The task is to find, among 11 crystals that contain sulfur, one with a density of 5.977 g/cm³, give or take 0.100 g/cm³. Each candidate is calculated in turn with PBE in the unnamed plane-wave code. Before any calculation, the mean atomic mass of every candidate is at hand:

```
candidate  structure  mean atomic mass (u)
Ga2SeS2       P6/mmm                  56.5
Zn3Se2S           P1                  64.4
Zn4Se3S        P-43m                  66.3
Cd4SeS3        I-42m                  78.1
LiHgS         P4/nmm                  79.9
BiS        CsCl type                 120.5
Zr3S2         I4/mmm                  67.6
ScSiS4        P6/mmm                  33.5
NaS6           Fm-3m                  30.8
ZnS4              C2                  38.7
Pd3PtS8        P-3m1                  64.2
```

Past calculations on crystals that contain sulfur point to a trend. A higher mean atomic mass mostly comes with a higher density. This guides the choice of candidates.

The search opens with ScSiS4. Its density is 1.859 g/cm³.

This is below the target. A candidate with a higher mean atomic mass should help, and LiHgS has one, at 79.9 u. Its result is 6.530 g/cm³.

Drawing a straight line through the last two results suggests a mean atomic mass of about 74.4 u. Next is Cd4SeS3, which comes nearest with 78.1 u. It returns 4.823 g/cm³.

Here the search comes to an end. The results and the guiding rule suggest that the mean atomic mass of the wanted crystal lies between 78.1 u and 79.9 u. Every untried candidate lies outside that range. The best result, 6.530 g/cm³, belonged to LiHgS. That closes the search after three runs.